Out of 13 crystals of space group P1 that contain fluorine, we look for one with a volume per atom of 14.9 Å³, within 0.2 Å³, and compute the volume per atom one candidate at a time with PBE+U in VASP. The mean atomic mass is known for each crystal, and we list it below:

| candidate | mean atomic mass (u) |
|---|---|
| TiV2Ag6F18 | 42.18 |
| KCaCoF6 | 28.01 |
| Cs4SrCo3F12 | 51.20 |
| NaVAgF6 | 32.87 |
| Co3Bi4O6F6 | 64.35 |
| RbCrF5 | 33.21 |
| Li6V2MnF18 | 20.02 |
| Cs4CaCo3F12 | 48.82 |
| RbK2Co3F9 | 34.10 |
| Li3V2AgF12 | 25.48 |
| NaSrCoF6 | 31.50 |
| Ca2V2O6F | 27.00 |
| V2Fe2O3F9 | 27.03 |

For crystals of space group P1 that contain fluorine, earlier results tell us something useful: when the mean atomic mass is higher, the volume per atom is mostly larger too. So we let the mean atomic mass steer the search.

We start with Ca2V2O6F, and its volume per atom comes out at 11.9 Å³. Too low. We move to a higher mean atomic mass and take Cs4CaCo3F12, whose mean atomic mass is 48.82 u. It gives 17.9 Å³. A straight line through the last two results aims at a mean atomic mass near 37.91 u. So we run RbK2Co3F9, whose mean atomic mass of 34.10 u is the closest left, and get 14.8 Å³. That is the one we want, so we stop the search after three runs.